**Setting the biaxial strain in the (0001) plane to obtain a target strain normal to the plane for AgPtRu2 (P3m1)**

Using VASP and r2SCAN, we look for the biaxial strain in the (0001) plane at which the calculated strain normal to the plane of AgPtRu2 (P3m1) equals -2.138 %, allowing a deviation of 0.200 %. The calculations in this exercise can only be run at the following settings: -3, -1.5, +1.5 and +3 %.

As a starting point we take -1.5 %, and the result is 1.149 %.

Since the value is too high and a crystal that is stretched in a plane usually gets thinner across it, there is no need to test settings on the other side. The next run, at +3 %, produces -2.212 %.

This meets the target of -2.138 % within the tolerance, and the search is complete.